Determination of the biaxial strain in the (11-20) plane that yields a target band gap in SnPbCl4 (R-3m)

For SnPbCl4 (R-3m), the biaxial strain in the (11-20) plane is sought that yields a band gap of 4.68 eV, with a tolerance of 0.01 eV. Answers are obtained from PBE0@PBE calculations carried out with GPAW. The crystal structures entering these calculations had been optimized with PBE. In the present work, only the settings -3.6, -2.4, -1.2 and 0 % were accessible to calculation.

We begin at -1.2 %, which gives 4.61 eV.

Because the value is too low and one run alone does not reveal which way to proceed, a second calculation at -2.4 % is carried out. It returns 4.56 eV.

From a linear estimate through the last two points, the target is expected near +0.5 %. We therefore run at 0 %, the closest available setting, and obtain 4.67 eV.

The value thus meets the target of 4.68 eV within the stated tolerance, and the search ends here after three runs.